We wanted to find the number of layers at which MoS2 (P6_3/mmc) had a band gap of 1.709 eV, give or take 0.008 eV. For that we ran non-SCC DFTB+LJ in DFTB+. The geometries came from an earlier relaxation with rVV10. Only the settings 1, 2, 3 and 4 layers are admissible for the calculations.

To begin with we ran at 3 layers, and the result was 1.672 eV.
The value was below the target, but a single point did not show the direction, so we tried 1 layer next and got 1.819 eV.
With the target caught between the runs at 1 layer and 3 layers, the next step was 2 layers, between them. The result was 1.712 eV.
This result was close enough to the target of 1.709 eV, and the search ended after three runs.